# Lanthanum-doped crystals screened for a given change in volume per atom

It is to be determined which of 8 lanthanum-doped crystals reaches a change in volume per atom of -0.40 %, with a tolerance of 0.10 %. The calculations are run one candidate at a time in Quantum ESPRESSO, with PBE. From earlier calculations, the following values of distance to the site's neighbours are available for the candidates:

\begin{tabular}{lrrr}
\hline
candidate & crystal structure & defect & mean distance to neighbours (Å) \\
\hline
SrGe2 & CdI2 type & La-doped, cell of 27 atoms & 3.160 \\
SrClF & P4/nmm & La-doped, cell of 24 atoms & 2.536 \\
Sr3Ti2NbO9 & P4/mmm & La-doped, cell of 30 atoms & 2.781 \\
Y2TaNbO8 & C2 & La-doped, cell of 24 atoms & 2.475 \\
ZnCdO2 & P3m1 & La-doped, cell of 36 atoms & 2.275 \\
Ba2SrZr3O9 & P-3m1 & La-doped, cell of 30 atoms & 2.951 \\
Sr3Ti2O7 & I4/mmm & La-doped, cell of 24 atoms & 2.756 \\
ZrO2 & Ccce & La-doped, +1.5\% biaxial strain in the (110) plane, cell of 24 atoms & 2.404 \\
\hline
\end{tabular}

For lanthanum-doped crystals, earlier results indicate that the change in volume per atom is mostly smaller when the distance to the site's neighbours is larger. This trend was applied when selecting candidates.

First, La-doped ZnCdO2 is tried, giving 1.97 %. The value lies above the target, and a candidate with a larger distance to the site's neighbours is taken: La-doped Sr3Ti2O7 (2.756 Å), which gives 0.24 %. Fitting a straight line to the last two results gives a distance to the site's neighbours of about 2.934 Å. So La-doped Ba2SrZr3O9 is next, at 2.951 Å. Its result is -0.36 %. This crystal is therefore the one that was sought, and the search ends after three runs.